### Finding the biaxial strain in the (10-10) plane at which AlGa5N6 (P3m1) reaches the wanted minimum direct gap

At which biaxial strain in the (10-10) plane does the minimum direct gap of AlGa5N6 (P3m1) come to 3.458 eV, within 0.010 eV? We answer this with HSE06@PBE calculations in GPAW. All calculations use structures relaxed with PBE. Calculations can be run at -3.6, -2.4, -1.2 and 0 % and at no other settings.

The first run, at 0 %, gives 3.204 eV. Result of the first run: too low, at the end of the range of settings. The search therefore continues on the one remaining side, with −1.2 %, which gives 3.309 eV. The last two runs, joined by a straight line, point to about −2.9 %. The nearest setting available is −2.4 %, which gives 3.394 eV. A linear estimate from the last two runs puts the target near −3.3 %. We run at −3.6 %, the closest available setting, and get 3.458 eV. This is within tolerance of the target, so the search ends.